The question here is at which biaxial strain in the (001) plane the density of states near the Fermi level of CoCuAg2 (Pmm2) reaches 1.035 states/eV per atom, within 0.007 states/eV per atom. I answered it with PBEsol calculations in SIESTA. The calculations can only be done at -3, -1.5, 0, +1.5 and +3 %.

The search begins at 0 %. Here the result is 0.961 states/eV per atom. The first result is too low. It is not yet clear which way to go. To find out, a run at −3 % follows. It gives 0.891 states/eV per atom.

I drew a straight line through the last two results. It meets the target at about +3.2 %. The nearest setting is +3 %, which gives 1.040 states/eV per atom. This value is close enough to 1.035 states/eV per atom. No further runs are needed.